## Which strain along [001] under uniaxial stress gives Sb4Te5S (Pm) the minimum direct gap we want

Using PBE0 in VASP, we look for the strain along [001] under uniaxial stress at which Sb4Te5S (Pm) reaches a minimum direct gap of 1.178 eV, allowing 0.010 eV either way. These calculations start from structures that had already been relaxed with PBE+D3(BJ). Runs can only be done at the following settings: -1.5, 0, +1.5 and +3 %.

Starting at 0 %, we get 1.048 eV. That is too low, and from one run we cannot tell which way to go, so the second run is at +1.5 %. It gives 1.113 eV.

Drawing a straight line through the last two results puts the target near +3.0 %. We run the closest setting, +3 %, and get 1.184 eV. The target of 1.178 eV is met within the tolerance, and the search ends here.